The target is a minimum direct gap of 2.167 eV, within 0.050 eV. The candidates are 9 crystals that contain copper. They are calculated one after the other with PBE0 in PySCF. These calculations start from structures already relaxed with PBE. The mean atomic mass is known for every candidate. It is given below:

```
candidate   structure  mean atomic mass (u)
GaInCu2O4       P-3m1                 46.95
CuBr         wurtzite                 71.72
Li2CuTeS3I         Cm                 53.51
LiCuCl2          P3m1                 35.35
CuI          wurtzite                 95.22
CuAgHgI4         P222                125.66
ScGaCu2O4       P-3m1                 38.22
CuAg2TeS3I         Cm                 78.75
BaCu2PI          I4mm                 84.46
```

Earlier work on crystals that contain copper links mean atomic mass to minimum direct gap. A higher mean atomic mass mostly comes with a smaller minimum direct gap. The choice of candidates follows this. First comes BaCu2PI. The calculated minimum direct gap is 2.068 eV. The result is below the target, so we pick a crystal with a lower mean atomic mass. This is CuAg2TeS3I, with 78.75 u. It yields 2.150 eV. This crystal is the one we were looking for. The search ends after two runs.